Using PBEsol in Quantum ESPRESSO, I searched for the thickness of a film with (11-20) faces at which the density of states near the Fermi level of CoPd (WC type) equals 1.23 states/eV per atom, within a tolerance of 0.01 states/eV per atom. The calculations can only be carried out at 4, 5.3, 6.6 and 7.9 Å, so the answer is limited to these settings.

I began at 6.6 Å, which gave 1.32 states/eV per atom.

This value is too high. As one run does not show which way to go, I tried 7.9 Å next, which gave 1.23 states/eV per atom. As this is within the tolerance, no further runs were needed. The search took two runs in total.